This search covers 10 films with (110) faces that contain oxygen. The target minimum direct gap is 1.4 eV, with a tolerance of 0.2 eV. One candidate at a time is calculated with r2SCAN, using the unnamed code. The table below gives the mean nearest-neighbour distance for each candidate. These values come from earlier calculations.

| candidate | crystal structure | film | mean nearest-neighbour distance (Å) |
|---|---|---|---|
| ZnO(110) | P4_2/mnm | 9.8 Å | 1.90 |
| Y2Si2O7(110) | C2/m | 16.3 Å | 1.74 |
| BeO(110) | P4_2/mnm | 4.9 Å | 1.53 |
| Si2N2O(110) | Cmc2_1 | 9.4 Å | 1.65 |
| Th5Si5Se4O16(110) | – | 13 Å, Se at the surface | 1.85 |
| Ag2O3(110) | Fdd2 | 12.1 Å | 1.98 |
| IrO2(110) | I4_1/amd | 5.5 Å | 1.86 |
| TiO2(110) | C2/m | 7.2 Å | 1.82 |
| Bi2SeO6(110) | Ccce | 8.0 Å | 1.89 |
| Mg2As2O7(110) | C2/m | 10.4 Å | 1.74 |

Among films with (110) faces that contain oxygen, a larger mean nearest-neighbour distance mostly goes with a smaller minimum direct gap. Earlier results show this. We use it to choose the next candidate.

1. The search begins with TiO2(110), which gives 3.4 eV.
2. The value lies above the target. So the next candidate should have a larger mean nearest-neighbour distance. We take ZnO(110), whose mean nearest-neighbour distance is 1.90 Å. The result is 1.5 eV.

This value is close enough to 1.4 eV. The search is complete after two runs.